The task is to pick, from 8 crystals that contain cadmium, the one whose mean nearest-neighbour distance is 2.667 Å within 0.060 Å. We work through the candidates one by one, using PBEsol in GPAW. The table below gives the mean atomic mass of each candidate, which we know beforehand.

| candidate | mean atomic mass (u) |
|---|---|
| MnZnCdSe3 (Imm2) | 78.3 |
| Zr3Cd (Cu3Au type) | 96.5 |
| CdSnPb (Fmmm) | 146.1 |
| BaCdBiF (P4/nmm) | 119.4 |
| La2Mg5Cd3 (C222) | 73.7 |
| BaCdC2O6 (R-3m) | 37.0 |
| Cd4TeS3 (Cm) | 84.2 |
| HfCdB2O6 (R-3) | 40.9 |

Among crystals that contain cadmium, earlier results show that the mean nearest-neighbour distance is mostly larger when the mean atomic mass is higher. This guides our choice of candidate.

We start with BaCdC2O6. The calculation gives 1.553 Å. The result is below the target. Following the rule of thumb, we move to a higher mean atomic mass and choose Zr3Cd (96.5 u), which gives 3.100 Å. From a linear estimate through the last two points, the target lay near a mean atomic mass of 79.8 u. The nearest candidate left was MnZnCdSe3, with 78.3 u. Its result was 2.500 Å. A linear estimate from the last two results suggests a mean atomic mass of about 83.4 u. Among the crystals still left, Cd4TeS3 is nearest, at 84.2 u. Its result is 2.557 Å. The search is now finished, and it has not found the crystal we were after. From the rule behind the search and the values computed so far, the mean atomic mass should fall between 84.2 u and 96.5 u. Checking the remaining candidates shows that none of them is in this range. The nearest result came from Cd4TeS3, at 2.557 Å.